### Finding the pressure that gives MoPbO3 (cubic perovskite) the wanted mean nearest-neighbour distance

The question here is at which pressure the mean nearest-neighbour distance of MoPbO3 (cubic perovskite) reaches 2.1395 Å, within 0.0010 Å. I answer it with calculations using PBEsol in GPAW 26.7.0. Runs are possible only at the following settings: 0, 2, 4 and 6 GPa.

I start at 0 GPa, which gives 2.1495 Å.
The value so far is too high. Since pressure usually brings the atoms closer together, the next run moves to 2 GPa, which gives 2.1427 Å.
The last step went the right way but not far enough, so the next run is at 4 GPa. It gives 2.1361 Å.
Between 2 GPa and 4 GPa the result passes the target of 2.1395 Å, but neither of these two neighbouring settings lands within the tolerance. The nearest result is 2.1427 Å, from 2 GPa. A straight-line estimate puts the target at about 3.0 GPa.